A step-by-step search among crystals with the Heusler structure for a target Debye temperature

We have 11 crystals with the Heusler structure. We want one with a Debye temperature of 316 K, give or take 7 K. Each candidate is calculated separately with PBEsol in Quantum ESPRESSO 7.5.

The table below lists the mean atomic mass of every candidate. These values are already known.

| candidate | mean atomic mass (u) |
|---|---|
| Ba2AuP | 125.65 |
| Ca2AuP | 77.03 |
| HfAlNi2 | 80.71 |
| YInCu2 | 82.70 |
| LiAl2Pd | 41.83 |
| TiGaNi2 | 58.74 |
| Sr2AuP | 100.80 |
| MgNi2Sn | 65.10 |
| HfNi2Sn | 103.65 |
| Y2AgAu | 120.66 |
| PtWGe2 | 131.05 |

Here is a useful pattern from earlier results. Among crystals with the Heusler structure, the Debye temperature is mostly lower when the mean atomic mass is higher. This guides the search.

The search starts at MgNi2Sn. There the Debye temperature is 363 K. The value lies above the target. The next candidate should have a higher mean atomic mass. YInCu2 has 82.70 u, and it gives 303 K. By a straight line through the last two points, the target lies near 78.89 u in mean atomic mass. HfAlNi2 (80.71 u) is nearest and gives 320 K. That is a match. The crystal meets the target of 316 K, and the search ends after three runs.